**How to find the biaxial strain in the (0001) plane that gives TiMoS4 (P-6m2) a wanted density**

Our question is simple to state: what biaxial strain in the (0001) plane brings the density of TiMoS4 (P-6m2) to 4.16 g/cm³, to within 0.01 g/cm³? Calculations with r2SCAN+D3(BJ) in GPAW will tell us. Runs are available at -1, 0, +1 and +2 % and at no other settings.

A first calculation at +1 % yields 4.02 g/cm³. It helps to recall that stretching a crystal usually lowers its density. With the value too low, this points us toward 0 %, which gives 4.09 g/cm³. The straight line through our last two points crosses the target near −1.0 %. Running at −1 %, the closest setting, gives 4.16 g/cm³. We are now close enough to the target of 4.16 g/cm³, and the search is complete after three runs.